**Adjusting strain along [100] under uniaxial stress to reach a given density in VW3S8 (Pmm2)**

Task: find the strain along [100] under uniaxial stress at which the density of VW3S8 (Pmm2) reaches 7.25 g/cm³, within 0.01 g/cm³. Calculations with GFN1-xTB in tblite answer this. Calculations can be set up at -1.6, -0.8, 0, +0.8 and +1.6 % and at no other settings.

The search begins at 0 %, with a result of 7.19 g/cm³. The current value is too low, and stretching a crystal usually lowers its density. The search therefore moves to -0.8 %. The result there is 7.23 g/cm³. Not far enough yet. A run further on, at -1.6 %, gives 7.28 g/cm³. Look at -1.6 % and -0.8 %. No other setting lies between them. The target of 7.25 g/cm³ falls between their results. But both results miss the tolerance. So the search ends with -0.8 % as the closest, at 7.23 g/cm³. Drawing a straight line between the two results gives about -1.12 %.